At which biaxial strain in the (100) plane does the mean nearest-neighbour distance of Cu3PSe4 (Pmn2_1) reach 2.3056 Å, within 0.0009 Å? Calculations with r2SCAN in VASP are used to find it. No settings other than -1, -0.5, 0, +0.5 and +1 % can be run.

Starting at +1 % gives 2.3232 Å.

Because stretching a crystal usually moves its atoms apart, a value that is too high calls for a move toward +0.5 %. That run gives 2.3192 Å.

A linear estimate from the last two runs puts the target near -1.20 %. The next run is at -1 %, the closest setting available, and gives 2.3053 Å.

This is within the tolerance, and the search ends after three runs.